The question is which of 12 crystals that contain tungsten has a formation energy of -1.71 eV/atom, within 0.10 eV/atom. It is answered by calculating the formation energy of the candidates one by one, with PBEsol in VASP.

The mean atomic mass of each candidate is already known and is listed in the following table.

| candidate | mean atomic mass (u) |
|---|---|
| Ta2NbW3 (Cmm2) | 167.72 |
| VW7N8 (P3m1) | 90.62 |
| WB2 (R-3m) | 68.49 |
| WMoSiC (P3m1) | 79.97 |
| Mg3WO6 (P2_1/c) | 35.27 |
| WMo2TeO12 (P4) | 43.46 |
| WS2 (P4_2/mnm) | 82.65 |
| HfWSi (half-Heusler) | 130.14 |
| Ti2NbCo8W (Pmm2) | 70.33 |
| Nb3WO8 (Cmmm) | 49.21 |
| TaW2Mo3N6 (P3m1) | 76.71 |
| AlWCO (P3m1) | 59.71 |

Among crystals that contain tungsten, a higher mean atomic mass has mostly been found together with a higher formation energy in earlier results. The search is guided by this rule.

1. The calculation is first made for Ta2NbW3, giving -0.03 eV/atom.
2. The result lies above the target. For this reason VW7N8 is taken next, as its mean atomic mass is lower (90.62 u). A value of -0.52 eV/atom is obtained.
3. A lower mean atomic mass should bring the value down, so WMo2TeO12 is chosen, with 43.46 u. Its result is -1.76 eV/atom.

The target, -1.71 eV/atom, is met within the tolerance, so the search ends with this crystal after three runs.